### Screening crystals that contain titanium for a target density

The aim is to find, among 13 crystals that contain titanium, one with a density of 7.78 g/cm³, within 0.20 g/cm³. We calculate the density for one candidate at a time with BLYP in Quantum ESPRESSO. We already have the mean atomic mass for all candidates, as shown here:

```
candidate,mean atomic mass (u)
Mg2HfTiO6 (Fm-3m),37.1
HfTi2CN2 (P-3m1),52.4
TiPtSi2 (P4/mmm),74.8
TiH2 (fluorite),16.6
Li2TiAl (Heusler),22.2
TiB2 (P6/mmm),23.2
TiMoN2 (P6_3/mmc),43.0
TiGeO4 (Cmmm),30.7
TiMoN2 (Pmm2),43.0
TiN (rock salt),30.9
TiIrSi2 (P4/mmm),74.1
TiWN2 (Pmm2),64.9
TiC (rock salt),29.9
```

For crystals that contain titanium, earlier results point to a rule: a higher mean atomic mass usually means a higher density. That guides the choice of candidates. Starting with Mg2HfTiO6, we get 4.85 g/cm³. That is too low, so next comes a crystal with a higher mean atomic mass: TiWN2, at 64.9 u. It gives 10.43 g/cm³. A straight line through the last two results puts the target at a mean atomic mass of about 51.7 u. Of the crystals left, HfTi2CN2 comes nearest (52.4 u) and gives 7.90 g/cm³. So this is the crystal we were looking for.